## Search over biaxial strain in the (001) plane for the density of MnFe2Ni3 (P2/m)

This search looks for the biaxial strain in the (001) plane at which the density of MnFe2Ni3 (P2/m) comes to 7.97 g/cm³, to within 0.02 g/cm³. MACE-MPA-0 calculations, run in MACE. Only 0, +1, +2 and +3 % are open for calculation.

Run 1: +1 %, result 8.09 g/cm³. Current result: too high. Because stretching a crystal usually lowers its density, +2 % is the setting to try next. The run gives 7.98 g/cm³. This result is close enough to 7.97 g/cm³, and the search ends.